Among 10 crystals that contain sulfur, we want one whose formation energy comes to -0.46 eV/atom, within 0.02 eV/atom. The calculations use vdW-DF-C09 in SIESTA 5.4.2, one candidate at a time.

We already have the mean atomic mass for all candidates, as listed here:

| candidate | structure | mean atomic mass (u) |
|---|---|---|
| Pb5Te4S | I4/mmm | 158 |
| Ge4PbS5 | I4/mmm | 66 |
| In2SeS | P-6m2 | 85 |
| W2SeS3 | P3m1 | 90 |
| Sr2SO | P4/mmm | 56 |
| HfPtSe2S2 | C2/m | 99 |
| GeSnS2 | Cc | 64 |
| GeBiSbS4 | I-4m2 | 76 |
| Li2ZnSnS4 | I-42m | 41 |
| LiMo3S6 | P-3m1 | 49 |

We can use a trend seen in earlier results for crystals that contain sulfur. Those with a higher mean atomic mass mostly have a higher formation energy, which tells us where to look.

We start with In2SeS. Its formation energy comes out as -0.59 eV/atom. That is too low, so next we try a crystal with a higher mean atomic mass: W2SeS3, whose mean atomic mass is 90 u. It gives -1.02 eV/atom. This time the rule of thumb did not work: the result for W2SeS3 moved away from the target. Other things besides the mean atomic mass matter, and the search goes on. We are below the target, which points to a higher mean atomic mass. The next candidate is HfPtSe2S2, with a mean atomic mass of 99 u, and it gives -0.98 eV/atom. To bring the value up, we go to a crystal with a higher mean atomic mass: Pb5Te4S, at 158 u. This gives -0.45 eV/atom. This crystal meets the target of -0.46 eV/atom, so no more candidates need to be checked. In total the search took four runs.